Task: find the share of Pb replaced by Si at which the Grüneisen parameter of Mg2Pb (antifluorite) reaches 1.48, within 0.01. Each run calculates the Grüneisen parameter with PBEsol in VASP. Runs are possible only at 0, 25, 50, 75 and 100 %.

The search starts at 100 % with a result of 1.35.
The value from the first run, made at an end of the range, is too low. The settings left all lie on one side. The next run uses 75 % and yields 1.38.
Continuing in the same direction to 50 % gives 1.45.
The last step moved toward the target without reaching it. At 0 %, further on, the result is 1.50.
Drawing a straight line through the last two runs puts the target at about 20 %. The run at 25 %, nearest to it, gives 1.48.
The run at 25 % gives 1.48, which meets the target of 1.48. The search took five runs.